Here we look for the biaxial strain in the (001) plane at which the mean nearest-neighbour distance of Ge3Sn3N8 (Pm) equals 1.8959 Å, within 0.0006 Å, based on PET-MAD-S 1.6 calculations in UPET. Runs are available only at the following settings: 0, +1, +2 and +3 %.

At 0 %, the starting point, the result is 1.8923 Å. So far the result is too low. It is known that stretching a crystal usually moves its atoms apart, which points the search toward +2 %. That run gives 1.8999 Å. From a straight line through the two latest results, the target should be reached at roughly +0.9 %. At +1 %, the nearest setting available, the result is 1.8958 Å. That is within the tolerance, so the search ends here.